At which share of Sb replaced by As does the volume per atom of Mg3Sb2 (P-3m1) come to 26.41 Å³, within 0.30 Å³? The search answers this with PBE calculations in VASP. Calculations are available only at 0, 25, 50, 75 and 100 %.

The first run is at 25 %. It gives 25.41 Å³. The target is higher than this. To learn which way to go, a second run is made at 0 %. It yields 26.62 Å³.

This is within the tolerance. The search ends here. An exact value of 26.41 Å³ corresponds to about 4.3 %, by interpolation between the runs.